## Matching a wanted maximum gap near the Fermi level within antimony-doped crystals

The task is to find, among 9 antimony-doped crystals, a crystal with a maximum gap near the Fermi level of 0.588 eV to within 0.060 eV. Each candidate is calculated in turn with PBE in VASP 6.6.1.

For each candidate, the distance to the site's neighbours has already been calculated, and these values are collected in the following table.

| candidate | crystal structure | defect | mean distance to neighbours (Å) |
|---|---|---|---|
| ZrSn2S6 | – | Sb-doped, sheet, cell of 27 atoms | 2.613 |
| MgZn3O4 | Pm-3m | Sb-doped, cell of 32 atoms | 2.289 |
| MgZn2Cd2O5 | R3m | Sb-doped, cell of 30 atoms | 2.155 |
| La2PbS4 | I-42d | Sb-doped, cell of 28 atoms | 3.122 |
| ZrO2 | P4_2/nmc | Sb-doped, cell of 24 atoms | 2.103 |
| CaSnF6 | R-3 | Sb-doped, cell of 32 atoms | 2.052 |
| Pb2TeSe | Pm | Sb-doped, cell of 24 atoms | 3.050 |
| Si4SnC5 | I-4m2 | Sb-doped, cell of 50 atoms | 2.114 |
| Pb6Te5Se | C2/m | Sb-doped, cell of 24 atoms | 3.182 |

Among antimony-doped crystals, a larger distance to the site's neighbours has mostly gone with a smaller maximum gap near the Fermi level in earlier results, which helped direct the search.

We begin with Sb-doped CaSnF6, which gives 3.215 eV. The result is above the target, so Sb-doped Pb6Te5Se, with a larger distance to the site's neighbours of 3.182 Å, is calculated next and gives 0.558 eV. Since this result lies within the tolerance, the crystal is the one sought, and no further candidates were needed.